## A search by maximum zone-centre phonon frequency without LO shift among crystals of space group F-43m

Question: which of 8 crystals of space group F-43m has a maximum zone-centre phonon frequency without LO shift of 1082.0 cm⁻¹, within 9.0 cm⁻¹? The maximum zone-centre phonon frequency without LO shift is calculated with WC in SIESTA 5.4.2, one candidate at a time.

For each candidate the mean atomic mass is available in advance:

| candidate | mean atomic mass (u) |
|---|---|
| Ni2AuSn | 108.3 |
| CuAgPdBi | 121.7 |
| Li2CuSb | 49.8 |
| Ni2AgSn | 86.0 |
| AlNiCu2 | 53.2 |
| HgSO4 | 49.4 |
| CuAgPdSb | 99.9 |
| Ni2PdSn | 85.6 |

The choice rests on earlier results for crystals of space group F-43m. In these, the maximum zone-centre phonon frequency without LO shift mostly falls as the mean atomic mass rises.

For Li2CuSb, the first candidate, the calculation gives 377.1 cm⁻¹.

The result is below the target. So the next pick is HgSO4, with a lower mean atomic mass of 49.4 u. It gives 1086.7 cm⁻¹.

This is the crystal that was sought.